Problem: which of 9 crystals that contain magnesium has a band gap of 3.7 eV, to within 0.2 eV? We calculate the band gap with r2SCAN+rVV10 in VASP 6.6.1, one candidate at a time. Each crystal structure was first relaxed with PBE+D3(BJ), and the calculations started from these geometries.

The following table gives the known mean atomic mass of each candidate.

\begin{tabular}{lrr}
\hline
candidate & structure & mean atomic mass (u) \\
\hline
Mg4I3Br5 & Cm & 73.12 \\
Mg2ZnCl6 & C2/m & 36.30 \\
MgZnSn2O4 & I4mm & 48.89 \\
MgI2 & R-3m & 92.70 \\
MgBr2 & R-3m & 61.37 \\
MgSnO2 & P4/nmm & 43.75 \\
MgPbO2 & P4mm & 65.88 \\
MgF2 & R-3m & 20.77 \\
MgCl2 & R-3m & 31.74 \\
\hline
\end{tabular}

In earlier work on crystals that contain magnesium, crystals with a higher mean atomic mass mostly had a smaller band gap. We rely on this trend, within crystals that contain magnesium, to pick the next candidate. Starting with MgBr2, we find a band gap of 5.2 eV. The value exceeds the target, so Mg4I3Br5, with a higher mean atomic mass of 73.12 u, comes next and gives 4.4 eV. That is too high, so the next candidate has a higher mean atomic mass: MgI2, with 92.70 u. It gives 3.8 eV. We have found the crystal we were looking for, after three runs.